Strain along [0001] under uniaxial stress needed to reach a target isotopically pure lattice thermal conductivity at 300 K in SiC (P6_3mc)

For SiC (P6_3mc), the question is which strain along [0001] under uniaxial stress gives an isotopically pure lattice thermal conductivity at 300 K of 387.0 W/(m K), within 2.0 W/(m K). Calculations with PET-OMAD-S, run in UPET 0.3.1, are used to answer it. For this question, results exist at -0.8, 0, +0.8 and +1.6 % only.

The search starts at −0.8 %, and the value there is 416.1 W/(m K). The search began at one boundary of the settings, where the value proved too high. Moving to the only side left, it tries 0 % and finds 401.2 W/(m K). From the last two runs, a linear estimate places the target at roughly +0.76 %. The next run is at +0.8 %, the closest available setting, and yields 386.5 W/(m K). This meets the target within the tolerance, and the search stops after three runs.